Adjusting pressure to reach a given lattice parameter b in W2MoS6O3 (Cmmm)

This search finds the pressure for which W2MoS6O3 (Cmmm) reaches a lattice parameter b of 15.722 Å, with a tolerance of 0.009 Å. Runs use PBEsol in VASP 6.6.1. Runs are possible only at 0, 1, 2 and 3 GPa.

The search begins at 0 GPa, with a result of 15.790 Å. Pressure usually shortens the lattice parameters. As the value is too high, 2 GPa is the next setting to try. It gives 15.663 Å.

The last two runs, joined by a straight line, meet the target at roughly 1.1 GPa. The next run is at 1 GPa: 15.725 Å. With this result inside the tolerance, the search ends. It took three runs.